**Elastic constant C44 of CsBr (CsCl type) as a function of pressure**

The question is at which pressure the elastic constant C44 of CsBr (CsCl type) comes to 16 GPa to within 1 GPa. It is answered by calculations with PBEsol in Quantum ESPRESSO. Calculations can be carried out at the following settings only: 0, 2, 4 and 8 GPa.

First setting: 0 GPa. Result: 8 GPa. Since the result at the extreme setting was already too low, the search continues on the one remaining side with 4 GPa, which gives 22 GPa. A straight line through the last two runs reaches the target at about 2.3 GPa. The nearest available setting is 2 GPa, which gives 16 GPa. This is within the tolerance, and the search ends.